# Screening crystals with the wurtzite structure for a given density

Among 9 crystals with the wurtzite structure, we look for a density of 5.81 g/cm³, within 0.10 g/cm³. The density of each candidate is calculated in turn, with PBEsol+D3 in GPAW 26.7.0.

We do know one thing in advance: the mean atomic mass of each candidate, listed below.

| candidate | mean atomic mass (u) |
|---|---|
| ZnO | 40.7 |
| CdSe | 95.7 |
| MgS | 28.2 |
| BN | 12.4 |
| SiC | 20.0 |
| ZnS | 48.7 |
| GaN | 41.9 |
| InP | 72.9 |
| CdS | 72.2 |

Among crystals with the wurtzite structure, a higher mean atomic mass has mostly gone with a higher density in earlier results. This tells us where to look first. Our first calculation is for CdS, with a result of 5.01 g/cm³. To bring the result up, we pick a crystal with a higher mean atomic mass, namely CdSe at 95.7 u. The calculation gives 5.86 g/cm³. That is within the tolerance, so this crystal is the one we wanted.